### Screening point defects in crystals that contain bismuth for a target change in volume per atom

This memo reports a search among 12 point defects in crystals that contain bismuth for one with a change in volume per atom of -1.60 %, to within 0.10 %. Candidates are calculated one after another with PBE+D3(BJ) using Quantum ESPRESSO 7.5. Earlier calculations give the distance to the site's neighbours for every candidate, as listed below.

| candidate | crystal structure | defect | mean distance to neighbours (Å) |
|---|---|---|---|
| BiSbTe2Se | R3m | Ge-doped, cell of 35 atoms | 2.99 |
| BiSb3Se6 | R3m | 16.7% Br | 2.97 |
| Bi2TeSe | P3m1 | Cl-doped, cell of 36 atoms | 3.20 |
| BiSe | P-3m1 | 16.7% Sb | 2.92 |
| Bi2Sb2Se3S3 | Pm | 16.7% P | 2.67 |
| Bi2Se3 | R-3m | 8.33% As | 2.84 |
| Bi4Se3 | R-3m | Pb-doped, cell of 28 atoms | 3.04 |
| Bi4SeS | P-3m1 | Te-doped, cell of 36 atoms | 3.11 |
| Bi2TeSe2 | R-3m | 12.5% As | 2.87 |
| In2BiF | P4/nmm | 25% Se | 2.91 |
| Bi3Te2S | P-3m1 | 16.7% B | 2.48 |
| Bi2Te2Se | R-3m | 25% Sb, −1% biaxial strain in the (0001) plane | 3.12 |

Within point defects in crystals that contain bismuth, the distance to the site's neighbours and the change in volume per atom have tended to rise together: those with a larger distance to the site's neighbours mostly have a larger change in volume per atom. This informs the choice.

1. Te-doped Bi4SeS was calculated first and gives 1.62 %.
2. The value is above target. A smaller distance to the site's neighbours should help, so Bi2Se3 with 8.33% As (distance to the site's neighbours 2.84 Å) was run next and gives -1.65 %.

At -1.65 %, Bi2Se3 with 8.33% As satisfies the target in two runs.